12 crystals that contain sodium are candidates. Goal: mean nearest-neighbour distance 2.0025 Å within 0.0400 Å. The mean nearest-neighbour distance of each is computed in turn with HSE06 in VASP. For each candidate the mean atomic mass is known in advance:

| candidate | structure | mean atomic mass (u) |
|---|---|---|
| Na2CO3 | P6_3/mcm | 17.66 |
| NaFeAs2O6 | R3 | 32.47 |
| NaBeBi | P6_3/mmc | 80.33 |
| NaGaSe2 | I-42d | 62.66 |
| NaGa2AgSe4 | I-4 | 73.27 |
| NaFeSb2O6 | R3 | 41.83 |
| NaInS2 | I-42d | 50.48 |
| Na2CdSnSe3S | Cm | 68.26 |
| NaFeBi2O6 | R3 | 59.28 |
| NaInSe2 | I-42d | 73.94 |
| Na3Sb | Fm-3m | 47.68 |
| Na4P3C4N | Amm2 | 20.58 |

Among crystals that contain sodium, a higher mean atomic mass mostly goes with a larger mean nearest-neighbour distance, according to earlier results. The search uses this.

1. Candidate 1, Na2CdSnSe3S: mean nearest-neighbour distance 2.5608 Å.
2. A candidate with a lower mean atomic mass should bring the value down. The next one is NaFeSb2O6, whose mean atomic mass is 41.83 u, and it gives 1.9845 Å.

This is the crystal that was sought. The search ends.